## The biaxial strain in the (11-20) plane needed for a given extinction coefficient at 193 nm of MoSe2 (P6_3/mmc)

The question here is at which biaxial strain in the (11-20) plane the extinction coefficient at 193 nm of MoSe2 (P6_3/mmc) reaches 2.60, within 0.01. Calculations with HSE06+D3 in VASP 6.6.1 answer it. One thing to be aware of is that the setting cannot be varied freely. Runs are possible at 0, +0.8, +1.6 and +2.4 % and at no other values.

I started at 0 %, which gives 2.76.

Starting at an extreme setting has a useful consequence here: the value was too high, so every remaining candidate lies on the same side. The next run used +0.8 % and returned 2.71.

From the last two runs, a linear estimate gives about +2.56 %. Taking the nearest available setting, +2.4 %, the result is 2.60.

That is close enough to 2.60, so no further runs were needed.